This section seeks the strain along [111] under uniaxial stress that brings the density of SrTiO3 (cubic perovskite) to 5.08 g/cm³, within 0.01 g/cm³. The calculations are done with PBEsol in SIESTA 5.4.2. Only the settings -2.4, -1.2, 0, +1.2 and +2.4 % were available for the runs.

Starting at +1.2 %, the calculation gives 5.11 g/cm³.

It is known that stretching a crystal usually lowers its density. With the present value too high, the next run therefore uses +2.4 %, which yields 5.08 g/cm³.

This is within the tolerance, so the search ends here.